Finding the biaxial strain in the (0001) plane that gives Co2CuAg (R3m) a chosen mean nearest-neighbour distance

The aim is to find the biaxial strain in the (0001) plane that brings the mean nearest-neighbour distance of Co2CuAg (R3m) to 2.542 Å, to within 0.001 Å. Each run is a calculation with EAM in LAMMPS. Calculations are available only at -1, 0, +1 and +2 %.

A first run at +2 % yields 2.545 Å.

So far the value is too high. It is known that stretching a crystal usually moves its atoms apart, and this points to +1 % as the next setting. The calculation there gives 2.542 Å.

The result is within the tolerance, and with that the search is complete after two runs.